The goal here is to find, among 14 crystals that contain tungsten, one with a mean nearest-neighbour distance of 1.8413 Å, within 0.0300 Å. Candidates were calculated one after another with WC in SIESTA 5.4.2.

The table below gives the mean atomic mass of each candidate, which is known beforehand.

| candidate | mean atomic mass (u) |
|---|---|
| WO3 (ReO3 type) | 57.96 |
| Nb2WMo (Pmm2) | 116.40 |
| WO3 (P4/ncc) | 57.96 |
| AgW2 (Fmmm) | 158.52 |
| HfWO4 (Pmmm) | 71.05 |
| NbAlWC (P6_3mc) | 78.93 |
| KAgWCl6 (F-43m) | 60.39 |
| WSiSn2O8 (R3m) | 48.11 |
| HfWO5 (Pmm2) | 63.19 |
| ZrWO5 (I4mm) | 50.72 |
| ZnWO4 (P2/c) | 52.20 |
| ZrAlWC (P6_3mc) | 78.51 |
| WSi2 (P6/mmm) | 80.00 |
| HfTaWN3 (P3m1) | 97.55 |

Earlier data on crystals that contain tungsten point the way here. Those with a higher mean atomic mass mostly show a larger mean nearest-neighbour distance.

First in line is HfTaWN3. Its mean nearest-neighbour distance is 2.1883 Å. That is too high, so a crystal with a lower mean atomic mass comes next: HfWO5, with a mean atomic mass of 63.19 u. It gives 1.8938 Å. The result lies above the target. We therefore moved to a lower mean atomic mass and tried WO3 (ReO3 type) (57.96 u), which gives 1.9065 Å. With WO3 (ReO3 type) the value went the wrong way, contrary to the rule of thumb. Clearly the mean atomic mass does not decide everything, and the search goes on. Since the value is too high, the next candidate should have a lower mean atomic mass. That is ZnWO4, at 52.20 u, and it yields 1.8830 Å. Since the value is too high, the next candidate should have a lower mean atomic mass. That is WSiSn2O8, at 48.11 u, and it yields 1.7705 Å. Too low, so we looked for a higher mean atomic mass. The choice is ZrWO5, whose mean atomic mass is 50.72 u, and the result is 1.8699 Å. The search is finished: this is the crystal that was sought, found after six runs.